At which strain along [100] under uniaxial stress does the volume per atom of Ti2TaAl8W (Imm2) come to 15.39 Å³, within 0.01 Å³? This is determined below with PBEsol in VASP 6.6.1. The settings considered here are restricted to -0.75, 0, +0.75 and +1.5 %.

The first run, at +1.5 %, yields 15.53 Å³.

It is known that stretching a crystal usually gives it more volume. With the current value too high, the calculation was therefore repeated at 0 %, which yielded 15.44 Å³.

A straight line through the last two runs reaches the target at about -0.83 %. The nearest available setting, -0.75 %, gives 15.39 Å³.

This lies within the tolerance, and the search was concluded after three runs.